This part of the data set asks at which thickness of a film with (110) faces the minimum direct gap of SiSe2 (I-42d) reaches 1.95 eV, within 0.01 eV. The answer comes from calculations with AM05 in Quantum ESPRESSO. Before these calculations, all structures were relaxed with a different method, PBE. The data set contains runs for 6, 8, 10 and 12.1 Å, and for no other settings.

At 8 Å, the first calculation gives 1.88 eV. The result lies below the target. To learn which way to go, a second run is made at 12.1 Å, giving 1.98 eV. The results at 8 Å and 12.1 Å enclose the target. The run at 10 Å, between them, gives 1.95 eV. This is within the tolerance, and the search ends after three runs.